Using VASP 6.6.1 with PBEsol, runs for In2TeS (Ima2) at different values of biaxial strain in the (001) plane are made until the volume per atom comes within 0.08 Å³ of 28.13 Å³. Of all possible settings, only -2.4, -1.2, 0, +1.2 and +2.4 % can be used in a run.

Starting point 0 % yields 27.72 Å³.

Current result is too low, and stretching a crystal usually gives it more volume. That points to +2.4 %, which comes out at 28.60 Å³.

A straight line through the last two runs reaches the target near +1.1 %. The nearest available setting is +1.2 %, which gives 28.15 Å³.

Close enough to 28.13 Å³. Done after three runs.